We search for the pressure at which the density of Al3Cu3Ir2 (P-6m2) equals 9.74 g/cm³ within 0.02 g/cm³, using PET-OMAD-S in UPET. Runs can only be done at 0, 2, 4 and 6 GPa. Nothing in between is available.

The search begins at 0 GPa, with a result of 9.52 g/cm³. We know that pressure raises the density. With the value so far too low, the next setting to try is 4 GPa. It gives 9.75 g/cm³. This meets the tolerance, which ends the search after two runs.